**Finding the pressure that gives Zr2Ni (I4/mcm) a wanted density**

Using PET-OMAD-S in UPET, we calculate the density of Zr2Ni (I4/mcm) at several values of the pressure until it reaches 7.66 g/cm³, within 0.02 g/cm³. Calculations are available only at 0, 1.5, 3 and 6 GPa, so the answer has to be chosen from among these settings.

We begin at 0 GPa and obtain 7.55 g/cm³. As the value we have is too low, we use the fact that pressure raises the density to decide where to go next. This points to 3 GPa, for which the calculation gives 7.75 g/cm³. On a straight line through the last two points, the target lies at about 1.7 GPa. The closest setting we can use is 1.5 GPa, and there the result is 7.65 g/cm³. That is close enough to the target, and the search is complete after three runs.